Worked solution: matching the magnetocrystalline anisotropy energy of FeCo (CsCl type) by choice of biaxial strain in the (110) plane

The task is to find the biaxial strain in the (110) plane that brings the magnetocrystalline anisotropy energy of FeCo (CsCl type) to -0.024 meV/atom within 0.003 meV/atom. I use PBEsol in GPAW 26.7.0 for each run. I can only carry out calculations at 0, +1.5, +3 and +4.5 % and at no other setting.

Starting at 0 %, I get 0.000 meV/atom. Starting from the extreme setting gave a value that is too high, so I move inward to +1.5 %. The result is -0.025 meV/atom. This satisfies the tolerance, so no further run is needed. I estimate by interpolation between the runs that exactly -0.024 meV/atom corresponds to about +1.44 %.